Adjusting the lattice parameter b of GaInCu2O4 (C2/m) by pressure

At which pressure does GaInCu2O4 (C2/m) attain a lattice parameter b of 3.11 Å, within a tolerance of 0.01 Å? Calculations with MACE-MPA-0 in MACE are used to answer this. The set of admissible settings is restricted to 0, 2.5, 5 and 7.5 GPa.

A first calculation is carried out at 0 GPa. It gives 3.20 Å. With the value too high, the relation that pressure usually shortens the lattice parameters determines the side on which to continue. The run at 5 GPa returns 3.13 Å.

A straight line through the last two runs reaches the target at about 6.4 GPa. The nearest available setting is 7.5 GPa, which gives 3.11 Å. This value agrees with the target of 3.11 Å within the tolerance, so no further run is required.

A complete record of the runs described above, in the order of execution, is given below.

```
pressure (GPa)  b (Å)
0                3.20
5                3.13
7.5              3.11
```